# Which of the crystals of space group I-4m2 has the wanted bulk modulus

A bulk modulus of 196.9 GPa, to within 6.0 GPa, is wanted from among 11 crystals of space group I-4m2. The bulk modulus is worked out in MACE 0.3.16 with MACE-MPA-0, one crystal at a time.

From earlier calculations, the candidates have the following values of volume per atom.

```
candidate   volume per atom (Å³)
Ga2CuPS2                   19.86
SrTiNiAs2                  20.57
LuNbSiGeO8                 11.60
Cd5Te4Se                   35.41
Zr2TiSiO8                  12.07
YTaGe2O8                   12.30
AlGa2Sb3                   29.81
CdCo2O3                    13.67
ZnNiPCl                    17.08
Ga3AsP2                    21.77
MnFeB2                      7.74
```

In earlier results for crystals of space group I-4m2, the bulk modulus was mostly lower where the volume per atom was larger. This rule, limited to crystals of space group I-4m2, informs the selection. The search starts with ZnNiPCl, whose bulk modulus comes out at 75.2 GPa. Since the value is too low, MnFeB2 is chosen for its smaller volume per atom of 7.74 Å³. Its result is 251.3 GPa. Joining the last two points with a straight line gives a volume per atom near 10.63 Å³. LuNbSiGeO8, with 11.60 Å³, is nearest among the rest and gives 201.3 GPa. This is the crystal in question, and the search ends.